Which of the crystals that contain gold has the wanted mean nearest-neighbour distance?

Using GPAW with PBE, we calculate the mean nearest-neighbour distance of 15 crystals that contain gold one at a time until one comes within 0.0200 Å of 2.7348 Å.

We already know the mean atomic mass of each candidate, collected in the table below.

```
candidate      structure  mean atomic mass (u)
CuAuPtSn           F-43m                 143.6
Cs2InAuBr6        I4/mmm                 105.7
Cs2InAuCl6        Pmn2_1                  79.0
Cd2Au       antifluorite                 140.6
Ba2AgAuBi2         P-6m2                 166.2
InAg2Au             P3m1                 131.9
Cu3AuBr4          I4/mmm                  88.4
InTl2AuCl6         P-3m1                  93.3
Zn2AgAu          Heusler                 108.9
HfGaAu             P-6m2                 148.4
YAuGe             P6_3mc                 119.5
GaAuSe2              R3m                 106.2
AuPd3SnBi           P3m1                 140.7
In3Au             P4/mmm                 135.4
Au3Bi2PS6          P-3m1                 102.7
```

Among crystals that contain gold, earlier results indicate that the mean atomic mass and the mean nearest-neighbour distance tend to rise together. This is used to guide the choice. First up is GaAuSe2, which gives 2.5049 Å. Too low, so a higher mean atomic mass is called for. The next choice is AuPd3SnBi, at 140.7 u, and it yields 2.8120 Å. A straight line through the last two results puts the target at a mean atomic mass of about 132.0 u. Of the remaining candidates, InAg2Au (131.9 u) comes closest, and it gives 2.9373 Å. Here the trend fails: InAg2Au lands further from the target, so factors other than the mean atomic mass must play a part. The search goes on. Since the result is above the target, the next candidate should have a lower mean atomic mass. We pick Zn2AgAu (108.9 u), which gives 2.7544 Å. That makes it the crystal the search was after, and it ends after four runs.